The question addressed here is at which biaxial strain in the (110) plane the mean nearest-neighbour distance of Ba2ZrSnO6 (P4/mmm) comes to 2.2531 Å, allowing a deviation of 0.0010 Å. Calculations with PBEsol, run in Quantum ESPRESSO 7.5, are used to answer it. Runs can be carried out at 0, +1.2, +2.4 and +3.6 % and at no other settings.

The first run, at 0 %, gives 2.2440 Å. The result up to here was too low. Given that stretching a crystal usually moves its atoms apart, the appropriate next setting was +2.4 %, and it gave 2.2572 Å. A linear estimate from the last two runs places the target near +1.7 %, so the next run is made at the nearest available setting, +1.2 %. It yields 2.2502 Å. No setting met the tolerance. +1.2 % and +2.4 % are neighbouring settings whose results lie on either side of the target of 2.2531 Å, but neither comes close enough. The closer of the two is +1.2 %, with 2.2502 Å, and a straight line between the two results reaches the target at about +1.7 %.

The following table records each of the runs described above, kept in the order in which they were made.

| strain (%) | mean nearest-neighbour distance (Å) |
|---|---|
| 0 | 2.2440 |
| 2.4 | 2.2572 |
| 1.2 | 2.2502 |